### Screening crystals of space group P2/m for a target minimum direct gap

I want to find which of the 10 crystals of space group P2/m reaches a minimum direct gap of 3.5 eV, within 0.1 eV. To answer this I calculate one candidate at a time with optB88-vdW in CP2K.

The table below lists the mean nearest-neighbour distance of each candidate from earlier calculations.

```
candidate     mean nearest-neighbour distance (Å)
Si3GeO8                                    1.8033
CaLuScTe2Se2                               2.8057
Ge4Te2SeS                                  2.8751
Nb2O5                                      1.9349
ZrHfS4                                     2.5551
SnSeS                                      2.6842
ZnHgPb6Se8                                 2.8126
Hf3GeO8                                    2.0116
ZnHgPb6Te8                                 2.9963
ZnHgPb6S8                                  2.6902
```

Earlier results for crystals of space group P2/m show that those with a larger mean nearest-neighbour distance mostly have a smaller minimum direct gap. This relation guides the choice among the candidates.

For ZnHgPb6S8, the first candidate, I get 0.9 eV.

Below the target, so next comes Nb2O5, whose mean nearest-neighbour distance is smaller at 1.9349 Å. It gives 2.4 eV.

The value lies below the target, which points to a smaller mean nearest-neighbour distance. The next candidate is Si3GeO8, with 1.8033 Å, and it yields 3.5 eV.

That is within tolerance of the target, so this is the crystal the search was for.